In this exercise, we search 11 arsenic-doped crystals for one with a substitution energy of 1.81 eV, to within 0.07 eV. Each candidate is calculated separately with PBE+D3(BJ) in GPAW 26.7.0.

The table below lists the change in volume per atom for each candidate, taken from earlier calculations.

```
candidate  crystal structure                                                                defect  change in volume (%)
ZrHfTe3Se               P3m1                                            As-doped, cell of 36 atoms                -0.741
Mo2SeS3                 P3m1                                            As-doped, cell of 24 atoms                -0.429
WSeS                    P3m1                                            As-doped, cell of 36 atoms                -0.113
ZrMoS4                 P-6m2                                            As-doped, cell of 24 atoms                -0.071
WMoS4                  P-6m2                                            As-doped, cell of 24 atoms                -0.262
PtSn2S6                P-3m1                                            As-doped, cell of 36 atoms                -0.703
GaS                     R-3m  As-doped, +2.4% biaxial strain in the (0001) plane, cell of 64 atoms                -0.649
W2Se3S                  P3m1                                            As-doped, cell of 24 atoms                 0.071
ZrHfS4                 P-3m1  As-doped, +1.5% biaxial strain in the (0001) plane, cell of 24 atoms                -0.774
WMoTeS3                P-6m2                                            As-doped, cell of 36 atoms                -0.353
Mo2TeS3                P-6m2                                            As-doped, cell of 36 atoms                -1.254
```

Earlier results tell us something useful here: among arsenic-doped crystals, the substitution energy is mostly higher when the change in volume per atom is larger. The choice of candidates follows this trend.

For As-doped WSeS, our first candidate, the calculation gives 2.00 eV.

The value is too high, so we choose As-doped WMoS4, which has a smaller change in volume per atom of -0.262 %. The calculation gives 2.18 eV.

With As-doped WMoS4, the result moved the wrong way. The rule of thumb does not always hold, so other things besides the change in volume per atom matter. The search continues. We need a lower result, which points to a smaller change in volume per atom. As-doped Mo2SeS3, with -0.429 %, gives 1.85 eV.

We are within the tolerance now, so the search stops here with this crystal after three runs.